Using VASP with PBE, the formation energy is calculated for one candidate at a time, to find which of 9 crystals of space group Pccm has a value of -0.386 eV/atom, within 0.030 eV/atom.

Before the search starts, the mean atomic mass of each candidate is known. The values are given below.

```
candidate,mean atomic mass (u)
NaCuTe2H2,57.3
Mn4NiP,51.6
NaCuH2O2,20.1
KNaH2S2,21.4
Cr4PtSi,71.9
NaAgH2S2,32.8
NaCuH2S2,25.4
NaLiH2S2,16.0
NaCuH2Se2,41.1
```

Earlier results for crystals of space group Pccm show that those with a higher mean atomic mass mostly also have a higher formation energy. This was used to guide the choice of candidates.

For the first candidate, NaCuH2Se2, the calculated formation energy is -0.263 eV/atom.

The result lies above the target, so NaAgH2S2 is tried next, as its mean atomic mass is lower (32.8 u). It gives -0.379 eV/atom.

With this value inside the tolerance, this crystal is the one that was looked for.